I sought the thickness of a film with (100) faces at which the mean nearest-neighbour distance of LiTiO2 (I4_1/amd) reaches 1.9454 Å within 0.0020 Å, using r2SCAN calculations in the unnamed plane-wave code. Calculations can be carried out only at the following settings: 4.1, 6.1, 8.1 and 10.2 Å.

The first run, at 6.1 Å, gave 1.9699 Å. The result is too high, but one point cannot show the direction of change, so I added a run at 8.1 Å. This gave 1.9771 Å. Since the result moved away from the target, I turned to the other side and calculated at 4.1 Å, finding 1.9444 Å. This lies within the tolerance around the target of 1.9454 Å, so I ended the search after three runs.